I want to know at what pressure the lattice parameter a of CdSnO2 (P4mm) comes to 3.879 Å, within 0.001 Å, and I determine this from r2SCAN+D3(BJ) calculations run in VASP. My runs are limited to 0, 0.5, 1 and 2 GPa.

At 0 GPa the result is 3.887 Å. Status: the value is too high. From physics, pressure usually shortens the lattice parameters. I therefore ran 0.5 GPa next, which returned 3.879 Å. This is close enough to the target of 3.879 Å, and the search ends after two runs.